For CuAg11Sn4 (Pmm2), the biaxial strain in the (001) plane that gives a volume per atom of 18.71 Å³, within 0.04 Å³, is sought here with PBE in VASP. The accessible settings are limited to -2.4, -1.2, 0, +1.2 and +2.4 %, and no intermediate values can be run.

A first run at 0 % yields 19.05 Å³. It is known that stretching a crystal usually gives it more volume. With the current value too high, the search moves to -1.2 %, and the run returns 18.84 Å³. Next, a linear estimate through the last two runs gives about -1.9 %, so the run is made at -2.4 %, the nearest available. It gives 18.68 Å³. Here the result falls within the tolerance, which concludes the search.

Listed in the following table are all runs, in the order they were made.

| strain (%) | volume per atom (Å³) |
|---|---|
| 0 | 19.05 |
| -1.2 | 18.84 |
| -2.4 | 18.68 |